**Finding the right strain along [110] under uniaxial stress for the band gap of SrHfO3 (I4/mcm)**

Our aim was to tune the strain along [110] under uniaxial stress until the band gap of SrHfO3 (I4/mcm) came within 0.002 eV of 4.618 eV. All runs were done in VASP 6.6.1 with SCAN+rVV10. Our choice was restricted to the settings we could actually run, which were -1.5, -0.75, 0, +0.75 and +1.5 %.

At 0 %, the result is 4.609 eV. The value is below the target, but from a single run we do not know in which direction to move. A second run at +0.75 % gives 4.571 eV. That step made things worse, so we turned around and ran −0.75 %, which gives 4.613 eV. The direction was right but the step too short. At −1.5 %, further along, the result is 4.619 eV. That lies within the tolerance of the target, so no more runs are needed.